Matching a target density within crystals that contain copper

This search goes through 9 crystals that contain copper to find one with a density of 5.73 g/cm³, within 0.20 g/cm³. The density is calculated for one candidate at a time, using MACE-MPA-0 in MACE. The table below gives the mean atomic mass of each candidate, which is known beforehand.

```
candidate          mean atomic mass (u)
TiAlCoCu (Pmm2)                   49.33
Al5Ni2CuPtIr (Cm)                 70.31
Al8CoCu3 (C2)                     38.79
ScCuSeO (Pmm2)                    50.87
Al10Cu4Ru (R-3m)                  41.67
LiCuSn2 (P-3m1)                   76.98
Cu4Ag3 (I4/mmm)                   82.54
Al4CoCu (I422)                    38.40
InCuAgAu (F-43m)                 120.80
```

Earlier results for crystals that contain copper show that those with a higher mean atomic mass mostly have a higher density. We use that to pick the next candidate.

1. We start with Al5Ni2CuPtIr, which gives 8.10 g/cm³.
2. The result is above the target, so we move to a lower mean atomic mass and try Al10Cu4Ru, at 41.67 u. It gives 4.23 g/cm³.
3. A linear estimate based on the last two results lands at a mean atomic mass of about 52.77 u. The nearest remaining candidate, ScCuSeO (50.87 u), gives 5.20 g/cm³.

The search ends here. From the numbers so far and the rule guiding the search, the crystal we want needs a mean atomic mass somewhere between 50.87 u and 70.31 u. None of the candidates still untested falls in that range, so we are stopping. The best we saw was ScCuSeO, with 5.20 g/cm³.